# Locating the pressure that yields a desired density for Ta6NbC7 (R-3m)

This section locates the pressure at which the calculated density of Ta6NbC7 (R-3m) equals 13.774 g/cm³, within 0.020 g/cm³. All runs use MACE-MPA-0 in MACE. Runs can be carried out only at 0, 3, 6, 9 and 12 GPa, with no intermediate settings.

A first calculation at 0 GPa returns 13.360 g/cm³. 3 GPa is chosen next because the value is too low and pressure raises the density. This run gives 13.464 g/cm³. Drawing a straight line through the last two results points to about 11.9 GPa. The run at 12 GPa, closest to this, gives 13.762 g/cm³. This meets the target: at 12 GPa, the result is 13.762 g/cm³, after three runs.